The question is which biaxial strain in the (001) plane brings the minimum direct gap of LiC (Immm) to 3.395 eV, with a tolerance of 0.020 eV. It is answered with PBE+D3(BJ) calculations in SIESTA. The available settings are limited to 0, +1.5, +3 and +4.5 %.

Starting at 0 %, the result is 3.122 eV. Starting from an extreme setting gave a value that is too low. That leaves settings on one side only, and the next run, with +1.5 %, gives 3.252 eV. Fitting a straight line to the last two results puts the target near +3.2 %. The run is made at +3 %, the nearest available setting, giving 3.382 eV. The value falls inside the tolerance, which ends the search.